### BaO (rock salt): setting the band gap by way of the share of Ba replaced by Sr

Using PBE in Quantum ESPRESSO 7.5, we look for the share of Ba replaced by Sr that brings the band gap of BaO (rock salt) to 2.58 eV, within 0.06 eV. We're limited here, because the only settings available for a run are 0, 25, 50, 75 and 100 %.

Beginning at 0 %, the result is 2.13 eV. An extreme setting was tried first, and its value is too low. The search therefore moves to the remaining side, starting with 25 %, which yields 2.23 eV. Since the last step went the right way without reaching the target, 50 % is next, and it gives 2.31 eV.

That moved the right way but not far enough, so we go further, to 100 %, and get 3.33 eV. With the target bracketed by 50 % and 100 %, 75 % is the natural next setting. It gives 2.57 eV. So we have hit the target of 2.58 eV within the tolerance, and it took five runs in total.